The task is to tune the biaxial strain in the (0001) plane for Si5C (P-6m2) until its mean nearest-neighbour distance is 2.1278 Å, give or take 0.0005 Å. Each run is a SevenNet-0 calculation in SevenNet 0.13.0. The available settings are -0.5, 0, +0.5 and +1 %. No other values can be run.

We start at 0 %. The result is 2.1245 Å. We try +1 % next, because the value is too low and stretching a crystal usually moves its atoms apart. The run gives 2.1314 Å. A straight line through the last two runs reaches the target at about +0.48 %. The nearest available setting is +0.5 %. It gives 2.1279 Å. That is close enough to 2.1278 Å. We stop here.